This search went through 14 films that contain aluminium to find one with an ionisation energy of 5.490 eV, within 0.090 eV, with the ionisation energy obtained for each candidate in turn from HSE06@PBE calculations in GPAW. The crystal structures had been relaxed beforehand with PBE.

The band gap of each candidate was already known from earlier calculations and is listed below.

```
candidate             crystal structure    film  band gap (eV)
AlGaInAs3(11-20)                   P3m1   8.3 Å            1.8
Al3Ga3Sb3As2P(10-10)               P31m   6.3 Å            0.9
Al2GaP3(11-20)                     P3m1   5.8 Å            1.2
Al5GaAs4P2(010)                      Cm   6.0 Å            1.0
LaAlO3(100)                      I4/mcm  10.8 Å            5.5
AlAuO2(10-10)                  P6_3/mmc  10.2 Å            1.2
AlIn2N3(100)                     Cmc2_1   5.1 Å            1.3
AlGa2Sb2As(100)                    Imm2   8.6 Å            1.0
AlGa2In3As3P3(10-10)               P31m  18.5 Å            1.3
LiAlO2(001)                    P4_12_12   7.9 Å            5.4
AlAgO2(11-20)                      R-3m   7.3 Å            2.7
AlAgTeSe(010)                        Cc  13.2 Å            2.3
RbAlO2(100)                      Pna2_1   8.5 Å            3.7
GaAl3N4(010)                         Cm   6.3 Å            3.7
```

For films that contain aluminium, earlier results had shown that the band gap and the ionisation energy mostly rose together, with a larger band gap giving a higher ionisation energy. We relied on this when choosing.

1. The calculation for the first candidate, AlAuO2(10-10), gave 5.393 eV.
2. With the result too low, we chose AlGa2In3As3P3(10-10), whose band gap of 1.3 eV was larger. Its calculation gave 5.118 eV.
3. With AlGa2In3As3P3(10-10), the result moved away from the target although the rule of thumb suggested otherwise, so the band gap was not the only factor at work. The search continued. Since the value was too low, the next candidate had a larger band gap. This was AlGaInAs3(11-20), with a band gap of 1.8 eV, and it gave 5.465 eV.

This was the crystal in question, found after three runs.